To find which of 12 crystals that contain tin reaches a formation energy of -0.537 eV/atom, to within 0.100 eV/atom, the candidates go through r2SCAN+D3(BJ)-ATM calculations in the unnamed code one at a time.

We already have the mean atomic mass of each crystal, as listed here.

```
candidate   structure  mean atomic mass (u)
Zn2SiSnO6          R3                  37.4
Ge2SnSe3S3       P31m                  66.3
GeSn2Se3S3       P31m                  71.5
Cs2SnF6         Fm-3m                  55.4
SiGeSn2O8       I-4m2                  38.8
In2CuSnO6       P-6m2                  50.8
MgCdSn2P4         I-4                  62.3
ZrNb2SnS8        P3m1                  54.4
Hf2SiSnO8       I-4m2                  52.6
BaSnS2         P2_1/c                  80.0
ZnSn3O4           P-1                  60.7
HfNb2SnS8        P3m1                  61.6
```

A pattern from earlier results for crystals that contain tin helps here: those whose mean atomic mass is higher mostly have a formation energy that is higher. First up is In2CuSnO6, which gives -1.470 eV/atom. The result is too low. Aiming higher, we pick a candidate with a higher mean atomic mass, namely MgCdSn2P4 with 62.3 u, and obtain -0.292 eV/atom. A straight line through the last two results puts the target at a mean atomic mass of about 59.9 u. Of the crystals left, ZnSn3O4 comes nearest, at 60.7 u, and gives -1.341 eV/atom. The result lies below the target. We move to a crystal with a higher mean atomic mass, HfNb2SnS8 (61.6 u), and get -1.209 eV/atom. The search ends without a match. Going by the results so far and the rule that steered the search, the crystal sought should have a mean atomic mass between 61.6 u and 62.3 u, yet none of the untried candidates falls in that range. The closest result came from MgCdSn2P4, at -0.292 eV/atom.